The search covers 11 aluminium vacancies, looking for one with a defect formation energy of 5.022 eV, within 0.200 eV. Each candidate is calculated separately with PET-OMat-S in UPET. Earlier calculations give the outward shift of the neighbours of each candidate, as listed below.

```
candidate   crystal structure                                               defect  mean outward shift of neighbours (Å)
LuAlNiRe                F-43m                         Al vacancy, cell of 31 atoms                                  0.10
Al6Sb3AsP2               Pmm2           Al vacancy (site 6 of 6), cell of 47 atoms                                 −0.23
AlPt3                  I4/mcm                         Al vacancy, cell of 31 atoms                                 −0.01
Al2AsP                    R3m  Al vacancy (next to 1 As and 3 P), cell of 27 atoms                                 −0.04
Li2AlGaTe4                I-4                         Al vacancy, cell of 31 atoms                                 −0.32
Al4CoNiRh2             P4/mmm                         Al vacancy, cell of 31 atoms                                  0.01
AlGaO3                    R-3                         Al vacancy, cell of 39 atoms                                  0.22
Ti3Al                P6_3/mmc                         Al vacancy, cell of 23 atoms                                  0.02
CaAl2             cubic Laves                         Al vacancy, cell of 23 atoms                                  0.05
ScAlN2                 P4/mmm                         Al vacancy, cell of 31 atoms                                  0.21
ZrHfAl4C5                 R3m           Al vacancy (site 4 of 4), cell of 32 atoms                                  0.15
```

Among aluminium vacancies, a larger outward shift of the neighbours has mostly gone with a higher defect formation energy in earlier results, and the search uses this to pick candidates.

The first candidate is the Al vacancy in ScAlN2, with a defect formation energy of 5.836 eV. The result lies above the target. We move to a crystal with a smaller outward shift of the neighbours, the Al vacancy in ZrHfAl4C5 (0.15 Å), and get 5.192 eV. That is close enough to the target to end the search, after two runs, with this crystal.